### Searching crystals that contain indium for a target formation energy

The task is to find which of 15 crystals that contain indium has a formation energy of -0.6068 eV/atom, within 0.0900 eV/atom. The formation energy is calculated for one candidate at a time, with r2SCAN in VASP. For each candidate, the mean nearest-neighbour distance is known from previous calculations. The table collects these values.

```json
[
  {"candidate": "GdInO3 (P-3m1)", "mean nearest-neighbour distance (Å)": 2.24},
  {"candidate": "Sc2Ga2InN5 (R3m)", "mean nearest-neighbour distance (Å)": 2.20},
  {"candidate": "AlIn4As5 (I-4m2)", "mean nearest-neighbour distance (Å)": 2.59},
  {"candidate": "Sc2GaInN4 (P2/m)", "mean nearest-neighbour distance (Å)": 2.22},
  {"candidate": "Al3InAs2P2 (Pm)", "mean nearest-neighbour distance (Å)": 2.41},
  {"candidate": "AlIn6As5P2 (Cm)", "mean nearest-neighbour distance (Å)": 2.55},
  {"candidate": "ZnInSbTe (R3m)", "mean nearest-neighbour distance (Å)": 2.69},
  {"candidate": "Al3In5Sb5P3 (Pm)", "mean nearest-neighbour distance (Å)": 2.58},
  {"candidate": "Y2ScIn3N6 (C2)", "mean nearest-neighbour distance (Å)": 2.32},
  {"candidate": "AlGaInSbAs2 (C2)", "mean nearest-neighbour distance (Å)": 2.54},
  {"candidate": "Cs2InAgClF5 (I4mm)", "mean nearest-neighbour distance (Å)": 2.39},
  {"candidate": "Al10GaInAs12 (Amm2)", "mean nearest-neighbour distance (Å)": 2.46},
  {"candidate": "InCuO (P4_222)", "mean nearest-neighbour distance (Å)": 1.99},
  {"candidate": "ScIn3O6 (Cm)", "mean nearest-neighbour distance (Å)": 2.08},
  {"candidate": "Ga4In3As5N2 (R3m)", "mean nearest-neighbour distance (Å)": 2.30}
]
```

Among crystals that contain indium, a larger mean nearest-neighbour distance mostly goes with a higher formation energy. Earlier results show this. The choice of candidate follows from it. First candidate: AlIn6As5P2. The calculation gives -0.4152 eV/atom. Too high. The next pick is AlGaInSbAs2, whose mean nearest-neighbour distance is smaller, at 2.54 Å. The result is -0.3664 eV/atom. With AlGaInSbAs2, the result drifted away from the target. So the mean nearest-neighbour distance is only a rough guide. The search goes on. As the value is too high, Al10GaInAs12 is calculated next, its mean nearest-neighbour distance being smaller at 2.46 Å. The result is -0.5910 eV/atom. It matches the target of -0.6068 eV/atom. The search stops after three runs.